Which of 10 crystals of two elements reaches a Debye temperature of 338 K, within 7 K? Candidates are calculated one after another with LDA in CP2K 2026.2. The table lists the mean nearest-neighbour distance of every candidate, taken from earlier calculations.

\begin{tabular}{lrr}
\hline
candidate & structure & mean nearest-neighbour distance (Å) \\
\hline
SiC & rock salt & 1.9987 \\
Ge7Sn & P-43m & 2.4573 \\
LaTe & CsCl type & 3.3541 \\
LaBi & rock salt & 3.2560 \\
ZnTe & zinc blende & 2.6090 \\
CdTe & zinc blende & 2.7932 \\
LaPb3 & Cu3Au type & 3.4126 \\
Ag3Hg & Cu3Au type & 2.8965 \\
CaCl2 & Pnnm & 2.6919 \\
CaTl3 & Cu3Au type & 3.3331 \\
\hline
\end{tabular}

Earlier results for crystals of two elements mostly pair a larger mean nearest-neighbour distance with a lower Debye temperature. The next candidate is chosen on that basis.

The search starts with LaPb3: Debye temperature is 163 K.

The result is below target. Next is LaBi, with a smaller mean nearest-neighbour distance of 3.2560 Å, giving 198 K.

Linear estimate: mean nearest-neighbour distance near 2.6296 Å. The nearest remaining candidate, ZnTe at 2.6090 Å, gives 234 K.

To raise the value, Ge7Sn (mean nearest-neighbour distance 2.4573 Å, so smaller) is tried: 336 K.

That meets the target within the tolerance. This crystal is the one sought, and the search ends here.